## Selecting crystals with the Heusler structure by elastic constant C11

We calculate the elastic constant C11 of 14 crystals with the Heusler structure one after the other with PET-OMAD-S in UPET, until a value lies within 7.00 GPa of 202.96 GPa.

The candidates and their volumes per atom, as obtained in earlier calculations, are as follows.

```
candidate  volume per atom (Å³)
MgCdAg2                  17.817
LuRu2Sn                  16.820
YCu2Pb                   18.433
TaCuRu2                  13.942
Al2CoCu                  11.989
LiNi2Sn                  12.941
ZrZnCu2                  14.346
Ga2IrRu                  13.492
ZrGaNi2                  13.726
ScPd2Sn                  17.082
ScZn2Au                  15.747
YInCu2                   17.469
YPt2Sn                   19.017
TiInAg2                  17.496
```

For crystals with the Heusler structure, earlier results indicate that the elastic constant C11 is mostly lower where the volume per atom is larger. The choice of candidates follows this trend. Candidate 1, MgCdAg2, yields 85.41 GPa. The result falls short of the target. Moving to a smaller volume per atom, we take TaCuRu2 (13.942 Å³), which gives 282.96 GPa. The last two results, on a straight line, place the target near a volume per atom of 15.511 Å³. We take ScZn2Au, the closest of the rest at 15.747 Å³, and obtain 131.30 GPa. Linear estimate from the last two results: a volume per atom of about 14.894 Å³. Nearest remaining candidate: ZrZnCu2 (14.346 Å³). Result: 154.14 GPa. Based on the results so far and the search rule, the wanted crystal should have a volume per atom between 13.942 Å³ and 14.346 Å³. None of the untried candidates lies in this range. The closest result was that of ZrZnCu2, at 154.14 GPa.